I wanted to find out which of 12 crystals of space group Amm2 had a Debye temperature of 761.56 K, within 20.00 K. The candidates were calculated one at a time with MACE-MPA-0 in MACE. The table below lists the volume per atom of each candidate, taken from earlier calculations.

| candidate | volume per atom (Å³) |
|---|---|
| Hf3VCN3 | 11.20 |
| Co3PtSi4 | 12.00 |
| Zr3CoPd2Ge3 | 16.74 |
| YbZrSi2 | 19.60 |
| SrSc4PbO8 | 13.10 |
| Zr3VCN3 | 11.55 |
| BaSrZr2O6 | 15.13 |
| Ga12Co3Ir | 16.25 |
| Ti4Cr4CN7 | 8.88 |
| FeCoB2 | 7.80 |
| LiNi3Cu3Ge | 11.70 |
| Ti3VCN3 | 9.36 |

The choice was guided by earlier results for crystals of space group Amm2, in which a larger volume per atom was mostly found together with a lower Debye temperature. First, Ti4Cr4CN7 was calculated, giving a Debye temperature of 615.68 K. The value was too low. The next candidate therefore had a smaller volume per atom: FeCoB2, with 7.80 Å³, which gave 758.79 K. At 758.79 K, FeCoB2 was close enough to 761.56 K, and the search was complete after two runs.